The shear modulus of ZrNi2Si2 (I4/mmm) as a function of pressure

We searched for the pressure that brought the shear modulus of ZrNi2Si2 (I4/mmm) to 97.92 GPa, to within 0.50 GPa, using PBEsol calculations in VASP. Only a fixed set of settings was available for the simulations: 0, 2.5, 5 and 7.5 GPa.

The first run, at 0 GPa, gave 88.16 GPa. Since the first run, at one end of the settings, had landed too low, the remaining candidates all lay on one side of it. The calculation at 2.5 GPa followed and returned 91.51 GPa. Fitting a straight line to the last two runs gave an estimate of about 7.3 GPa. The closest available setting was 7.5 GPa, and it yielded 98.13 GPa. The value was within the tolerance of the target, which ended the search after three runs.